Which of 14 crystals that contain magnesium has a mean nearest-neighbour distance of 2.7254 Å, within 0.0300 Å? To answer this, the mean nearest-neighbour distance is calculated candidate by candidate at the PET-OMat-S level using UPET 0.3.1.

Each candidate is listed below together with its mean atomic mass, which is known beforehand.

```
candidate	structure	mean atomic mass (u)
Li2Y2MgSn	P-6m2	55.78
Mg2Cd3TeS4	I-4m2	64.17
La6MgIn	Cm	121.57
Ca2Mg2CdCuS6	P31m	41.42
MgNiO2	R-3m	28.75
Mg2HgSe2S	I-4m2	73.20
MgPbSe2	I4/mcm	97.36
Mg2ZnCd2Se2S3	Cm	59.29
MgCo6Si2Ge4	P-6m2	55.74
MgSiP2	I-42d	28.58
MgZnTeSe	R3m	74.06
MgFeO2	R-3m	28.04
Mg3Cd3SeS5	P3m1	54.12
MgIr2Si	Heusler	109.21
```

Previous results for crystals that contain magnesium reveal a positive correlation: those with a higher mean atomic mass mostly exhibit a larger mean nearest-neighbour distance. This informs the order of evaluation.

Mg2HgSe2S is calculated first and gives 2.5620 Å.

The result is below the target, so MgPbSe2, with a higher mean atomic mass of 97.36 u, is calculated next and gives 2.7966 Å.

With the value too high, a lower mean atomic mass is sought, and MgZnTeSe (74.06 u) is selected. It returns 2.5651 Å.

The search concludes without identifying a suitable crystal. The data gathered so far, together with the search criterion, place the required mean atomic mass in the range 74.06 u to 97.36 u, yet no candidate still awaiting calculation lies in this range. The nearest value, 2.7966 Å, belongs to MgPbSe2.